# Thickness of a film with (311) faces as a means to set the surface energy of Pd (fcc)

This section finds the thickness of a film with (311) faces at which Pd (fcc) has a surface energy of 1.232 J/m², within 0.010 J/m². The runs use CHGNet 0.3.0 in the chgnet package. The available runs are limited to 3.5, 5.8, 8.2 and 10.5 Å.

At 3.5 Å, the first run gives 1.381 J/m². Too high a result at the end of the range leaves only one direction open. The first run gave such a result. The next run therefore uses 5.8 Å. It yields 1.234 J/m². This lies close enough to the target of 1.232 J/m². The search stops after two runs.